This report follows a search among 9 crystals that contain gallium. The target is a band gap of 0.95 eV within 0.04 eV, and we calculate each candidate with PBE in GPAW. Earlier calculations provide the mean nearest-neighbour distance of each candidate, listed below.

| candidate | structure | mean nearest-neighbour distance (Å) |
|---|---|---|
| GaAl3As4 | P-43m | 2.48 |
| Ga3As2P | P3m1 | 2.45 |
| GaCuSi | P-43m | 2.48 |
| AlGa7As8 | Cm | 2.49 |
| GaSbAsP | Pmm2 | 2.52 |
| AlGaSbAs | Pm | 2.56 |
| ScAlGaInN4 | P2/m | 2.15 |
| GaGeBiSe4 | I-4m2 | 2.74 |
| Ga2SbP | P3m1 | 2.48 |

The search relies on earlier results for crystals that contain gallium, in which a larger mean nearest-neighbour distance mostly comes with a smaller band gap.

1. The search begins with AlGaSbAs. Its band gap is 0.00 eV.
2. Too low. We therefore turn to Ga3As2P, whose mean nearest-neighbour distance is smaller at 2.45 Å, and obtain 0.48 eV.
3. The result is too low, so we move to a crystal with a smaller mean nearest-neighbour distance: ScAlGaInN4, with 2.15 Å. It gives 1.70 eV.

The search ends without a match. The results so far and the rule that guides the search place the wanted crystal at a mean nearest-neighbour distance between 2.15 Å and 2.45 Å, but none of the untried candidates falls in that range. The closest result is that of Ga3As2P, at 0.48 eV.